# Choosing among crystals that contain lead to match a set volume per atom

This page records a search among 12 crystals that contain lead for a volume per atom of 27.528 Å³, with a tolerance of 0.800 Å³. Each candidate is calculated in turn with r2SCAN in VASP. For every candidate, the mean atomic mass is known in advance and is listed below.

| candidate | structure | mean atomic mass (u) |
|---|---|---|
| BeCdPb2As4 | I-42m | 104.4 |
| InPbBiTe4 | I-4m2 | 148.8 |
| SiGe3Pb2 | Cm | 110.1 |
| SnPb3S4 | Pmm2 | 108.6 |
| ZrTiPb2O6 | P4mm | 64.9 |
| Sr2SnPbO6 | P4/mmm | 59.7 |
| PbCl2 | P4_2/mnm | 92.7 |
| Hg2PbS3 | P-3m1 | 117.4 |
| Si5PbC6 | Cm | 35.0 |
| Pb6Te5Se | P2/m | 163.3 |
| K2CuPbCl6 | Fm-3m | 56.2 |
| Zr2SnPb3O9 | Amm2 | 71.1 |

In earlier work on crystals that contain lead, the volume per atom has generally been larger where the mean atomic mass is higher, so we pick candidates with that in mind. For InPbBiTe4, the first candidate, the calculated volume per atom is 35.537 Å³. The result is too high. Choosing a lower mean atomic mass, we take SiGe3Pb2, whose mean atomic mass is 110.1 u, and get 27.764 Å³. This is the crystal in question, found after two runs.